## The strain along [11-20] under uniaxial stress at which Al2GaInO6 (R3) reaches the uniaxial stress I was after

For Al2GaInO6 (R3), I searched for the strain along [11-20] under uniaxial stress that sets its uniaxial stress to -4.261 GPa, within 0.900 GPa, using PBEsol in VASP. Only the following settings could be computed: -3, -1.5, +1.5 and +3 %.

My first run, at -3 %, gives -9.196 GPa. So far the value was too low. It is well established that more stretching needs more tensile stress, so the next setting to try was +1.5 %, and it gave 4.550 GPa. By a straight line through the last two points, the target should lie around -1.4 %. At -1.5 %, the nearest setting, the result is -4.601 GPa. That is close enough to the target of -4.261 GPa, so the search ends after three runs.